### Selection of films with (110) faces by ionisation energy

The target is an ionisation energy of 4.8 eV, with a tolerance of 0.2 eV. The candidates are 15 films with (110) faces. The ionisation energy comes from HSE06@PBE calculations in GPAW 26.7.0, one crystal at a time. PBE was used for the preceding structure relaxation.

Below is the band gap for every candidate. These values were calculated earlier.

```
candidate       crystal structure             film  band gap (eV)
SnPbTe2(110)               P4/mmm            9.7 Å           0.70
K2SiF6(110)                 Fm-3m            5.8 Å           8.80
Mg2As2O7(110)                C2/m            5.2 Å           5.01
Mg2ZnCdO4(110)               P4mm            6.6 Å           2.52
CsTlBrCl(110)                P4mm            3.4 Å           4.12
SiGe2Sn(110)                I-42d  6.3 Å, H-capped           1.83
ZnGeP2(110)                 I-42d            5.8 Å           0.91
AlSb(110)             zinc blende           13.2 Å           1.26
AgIO4(110)                  I-42m           14.7 Å           1.97
MgZnTe2(110)               Pmc2_1           11.6 Å           2.72
LiSi2N3(110)               Cmc2_1            4.6 Å           4.50
BaO(110)                rock salt            6.0 Å           2.24
Li2O(110)            antifluorite           13.1 Å           4.86
InAgS2(110)                 I-42d            8.4 Å           2.13
PbTe(110)               rock salt           18.6 Å           1.23
```

Within films with (110) faces, the ionisation energy is mostly higher where the band gap is larger. Earlier results show this trend. It guides which candidate comes next.

The search starts with Li2O(110). The result is 6.2 eV.

Too high. Mg2ZnCdO4(110) is chosen next for its smaller band gap of 2.52 eV. The result is 6.1 eV.

This is too high. A crystal with a smaller band gap is next: ZnGeP2(110), with 0.91 eV. It gives 5.9 eV.

The result is above the target. The next candidate should have a smaller band gap. SnPbTe2(110), at 0.70 eV, gives 4.4 eV.

This search ends with no crystal found. It used four runs. The wanted band gap is expected between 0.70 eV and 0.91 eV, based on the results and the search rule. The candidates not yet computed all fall outside that range. The best result is 4.4 eV, obtained for SnPbTe2(110).